Our goal: tune the biaxial strain in the (001) plane until the density of YCrO3 (Pnma) comes to 5.926 g/cm³, to within 0.010 g/cm³. Each run is a PBEsol calculation done in Quantum ESPRESSO. The list of possible settings is short: -1.5, 0, +1.5 and +3 %. Nothing outside that list can be run.

First we try +3 %. The result is 5.665 g/cm³. Here the physics tells us where to go: stretching a crystal usually lowers its density. Our value is too low, so we step to +1.5 % and get 5.748 g/cm³. A straight line through the last two runs reaches the target at about -1.7 %. The nearest setting we can use is -1.5 %, and it gives 5.923 g/cm³. This result is close enough to the target of 5.926 g/cm³, which ends the search.